The question addressed is which of 9 crystals of four elements has a mean nearest-neighbour distance of 2.162 Å, within 0.030 Å. The mean nearest-neighbour distance is calculated one candidate at a time with PBE in CP2K.

For all candidates, the mean atomic mass is known in advance. The values are given in the following table.

```
candidate,mean atomic mass (u)
TaAl2BiO8 (P2),48
SrZrTeO2 (P4/mmm),68
HfTiNbN3 (Imm2),60
NaBiSeS (R3m),86
HfTi2TaN4 (P3m1),64
NbMo3Si3Ge (Pm),67
CuPdPtSn (F-43m),121
MgPbC2N4 (C2/m),39
Zn3CdSe2S2 (P3m1),66
```

Earlier results for crystals of four elements show that those with a higher mean atomic mass mostly have a larger mean nearest-neighbour distance. This trend is used to guide the choice of candidates.

A first calculation was made for TaAl2BiO8, giving 1.923 Å. Since the result was too low, HfTiNbN3 was chosen next for its higher mean atomic mass of 60 u. A value of 2.169 Å was obtained. Since this crystal meets the target, it is taken as the result of the search, which required two runs.